Finding the pressure at which CaSiO3 (cubic perovskite) reaches a given minimum direct gap

We wish to determine the pressure for which CaSiO3 (cubic perovskite) has a minimum direct gap of 5.491 eV, allowing a tolerance of 0.030 eV. Each trial is a calculation with PBEsol, carried out in ABINIT. Runs may be carried out at 0, 3, 6 and 9 GPa, and at no other settings.

The first run, at 0 GPa, gives 5.095 eV. The first run was placed at one end of the range of settings, and its result came out too low. Only settings on one side are left to try, so the search moves to 6 GPa, which gives 5.478 eV. The result is within the tolerance, so the target of 5.491 eV is met and no further runs are needed.